We ask at which biaxial strain in the (001) plane the band gap of GeSn3O8 (I-42m) reaches 1.2 eV, within 0.1 eV. r2SCAN calculations in the unnamed code answer this. We used structures relaxed with PBEsol. Calculations are available only at -2.4, -1.2, 0, +1.2 and +2.4 %.

A first run at 0 % yields 1.7 eV. This exceeds the target. A single run gives no direction. At −1.2 %, the result is 1.9 eV.

The last two runs suggest, by a straight line, about +3.0 %. The closest setting we can use is +2.4 %. It yields 1.2 eV. The result lies within the tolerance. The search ends after three runs.